The question for Cr2FeS4 (spinel) is which pressure gives a volume per atom of 16.4 Å³ within 0.1 Å³. Runs with PBE in VASP settle it. The setting can take the values 0, 2.5, 5 and 10 GPa, and runs at intermediate settings are not possible.

The search begins at 10 GPa, which gives 15.6 Å³.

The current result is too low, and pressure lowers the volume per atom. The search accordingly continues with 5 GPa and obtains 16.4 Å³.

This is within the tolerance, so the search stops here.